Finding the biaxial strain in the (11-20) plane that gives TiSn3S8 (R-3m) a chosen volume per atom

This search looks for the biaxial strain in the (11-20) plane that gives TiSn3S8 (R-3m) a volume per atom of 23.563 Å³, to within 0.070 Å³. Each run is an r2SCAN calculation in VASP 6.6.1. Runs can be made at -2, -1, 0, +1 and +2 % only.

At 0 %, the first result is 22.858 Å³.

The result so far was too low. Since stretching a crystal usually gives it more volume, the next run used +1 %. It gave 23.193 Å³.

A linear estimate from the last two runs puts the target near +2.1 %. The closest setting is +2 %, which gives 23.541 Å³.

This is within the tolerance, and the search ended.